For Zn3Se2S (Cmc2_1), the volume per atom depends on the biaxial strain in the (100) plane. The aim is to find the setting that gives 21.2 Å³ within a tolerance of 0.1 Å³, and PBEsol calculations in Quantum ESPRESSO are used for this. It is assumed that runs are possible at -4.5, -3, -1.5 and 0 % and at no other settings.

A starting value of 20.3 Å³ is obtained at -4.5 %. It is known that stretching a crystal usually gives it more volume. With the current value too low, the setting is therefore moved to -1.5 %, and 20.9 Å³ is obtained.

A straight line through the last two runs reaches the target at about 0.0 %. The nearest available setting is 0 %, which gives 21.2 Å³. This is within the tolerance, and the search is ended.